Finding the biaxial strain in the (100) plane at which GaInAsP (Pm) reaches a given volume per atom

At which biaxial strain in the (100) plane does the volume per atom of GaInAsP (Pm) reach 24.150 Å³, within 0.040 Å³? PBEsol calculations in Quantum ESPRESSO 7.5 answer this. Calculations are available only at the following settings: -1.2, 0, +1.2 and +2.4 %.

Starting at 0 %, the value comes out as 23.889 Å³. Because stretching a crystal usually gives it more volume and the value so far is too low, +2.4 % is the setting to try next. It gives 24.424 Å³. A linear estimate from the last two runs points to about +1.2 %. The closest setting available is +1.2 %, which gives 24.164 Å³. The result meets the target of 24.150 Å³ within the tolerance, so no further run is needed. The search took three runs.